For CdS (zinc blende), the volume per atom is to be brought to 26.317 Å³, within 0.010 Å³, by choosing the strain along [111] under uniaxial stress. Calculations with PET-OMat-S in UPET 0.3.1 at different settings settle the question. Here the available settings are 0, +0.8, +1.6 and +2.4 %, and results exist for no others.

At 0 %, the first run gives a value of 26.143 Å³. We know that stretching a crystal usually gives it more volume. With the value so far too low, this tells us to continue with +1.6 %, and that run yields 26.323 Å³.

The result agrees with 26.317 Å³ to within the tolerance, and no further runs are needed. By interpolation between the runs, the exact target of 26.317 Å³ corresponds to about +1.547 %.